The target is a mean nearest-neighbour distance of 3.1560 Å, within 0.0030 Å. The candidates are 8 crystals of space group Im-3m that contain bromine. Each is calculated in turn with r2SCAN in VASP 6.6.1.

The mean atomic mass is known for all candidates. The table gives it.

| candidate | mean atomic mass (u) |
|---|---|
| Cs4CaPb3Br12 | 108 |
| CsRb3Pb4Br12 | 109 |
| Cs4Cd3PbBr12 | 102 |
| Cs4SnPb3Br12 | 112 |
| Cs4Sn3PbBr12 | 103 |
| Cs4GePb3Br12 | 109 |
| Cs4CdPb3Br12 | 111 |
| Cs3RbPb4Br12 | 114 |

We limit the rule to crystals of space group Im-3m that contain bromine. For these, earlier results show that a higher mean atomic mass mostly means a larger mean nearest-neighbour distance. The next candidate is chosen accordingly. The first candidate is Cs4CaPb3Br12. Its mean nearest-neighbour distance comes out as 3.1656 Å. The result lies above the target. So we move to a lower mean atomic mass. Cs4Sn3PbBr12, with 103 u, gives 3.1575 Å. The result meets 3.1560 Å. So this crystal is the answer.